Target: an in-plane stress of 5.574 GPa for Ti3Cu4 (I4/mmm), within 0.500 GPa. To get there, the biaxial strain in the (001) plane is changed and each run is calculated in VASP with r2SCAN. Runs can be done only at -2.4, -1.2, +1.2 and +2.4 %.

The first setting tried is +1.2 %, which gives 2.679 GPa. More stretching needs more tensile stress. With the value too low, that points to +2.4 % as the next setting. Result: 5.230 GPa. That is within the tolerance of the target, so the search stops here.